I looked for a crystal among 12 crystals of four elements with a mean nearest-neighbour distance of 2.0220 Å within 0.0200 Å, calculating one candidate at a time with PBE in SIESTA 5.4.2.

Below is the mean atomic mass of each candidate, which is already known.

<table>
<tr><th>candidate</th><th>structure</th><th>mean atomic mass (u)</th></tr>
<tr><td>Ba2ScNbO6</td><td>Amm2</td><td>50.9</td></tr>
<tr><td>MgGaInO4</td><td>R3m</td><td>39.0</td></tr>
<tr><td>Ti2Mo2CN</td><td>I-4m2</td><td>52.3</td></tr>
<tr><td>Fe4Co2NiPt</td><td>C2/m</td><td>74.4</td></tr>
<tr><td>BiSbSe2O2</td><td>Cmmm</td><td>86.8</td></tr>
<tr><td>BaSrHf2O6</td><td>I-42m</td><td>67.8</td></tr>
<tr><td>Ba2ZrTiO6</td><td>Fm-3m</td><td>51.0</td></tr>
<tr><td>Mg2TiGeO6</td><td>R3</td><td>26.5</td></tr>
<tr><td>TiZnTeC</td><td>R3m</td><td>63.2</td></tr>
<tr><td>CoNi2PtSi4</td><td>Pm</td><td>60.5</td></tr>
<tr><td>TaNb2VSi4</td><td>Pmm2</td><td>66.3</td></tr>
<tr><td>ZrVTeS7</td><td>P1</td><td>49.4</td></tr>
</table>

The choice of candidates rests on earlier results for crystals of four elements: those with a higher mean atomic mass mostly have a larger mean nearest-neighbour distance. The search begins with Mg2TiGeO6, whose mean nearest-neighbour distance is 1.9281 Å. Since the value is too low, the next choice is ZrVTeS7, whose mean atomic mass is higher at 49.4 u. The result is 2.3481 Å. Too high. I moved to a lower mean atomic mass with MgGaInO4 (39.0 u), which gives 2.0205 Å. This crystal is the one being sought, so the search ends after three runs.